This search looks among 10 crystals that contain aluminium for one whose effective electron mass is 0.13 mₑ within 0.01 mₑ, calculating candidates one by one with PBE+D3(BJ) in SIESTA 5.4.2. The table below gives the minimum direct gap of each candidate, taken from earlier calculations.

```
candidate    structure  minimum direct gap (eV)
AlAgTe2          I-42d                      1.4
AlAgSi2N4          I-4                      2.8
Al2Ga2InSb5       Imm2                      0.4
AlGa2As3            R3                      0.7
AlInP2           P-4m2                      1.8
Al2AsP             R3m                      2.3
AlGa4As5           R3m                      0.6
Al4Te2SeS         P3m1                      1.3
Al2Ga2SbAs3         Cm                      0.8
Al2SbAs           P3m1                      0.4
```

Among crystals that contain aluminium, a larger minimum direct gap has mostly gone with a larger effective electron mass in earlier results, which helped direct the search.

For the first candidate, Al2SbAs, the calculation gives 0.11 mₑ.

This is too low, so a crystal with a larger minimum direct gap comes next: AlGa4As5, whose minimum direct gap is 0.6 eV. It gives 0.04 mₑ.

The result for AlGa4As5 moved away from the target, against the rule of thumb, so the minimum direct gap is not all that counts. The search continues. Since the result lies below the target, we turn to a crystal with a larger minimum direct gap, namely AlAgTe2 (1.4 eV), which yields 0.12 mₑ.

Since this result lies within the tolerance, the crystal is the one sought, and no further candidates were needed.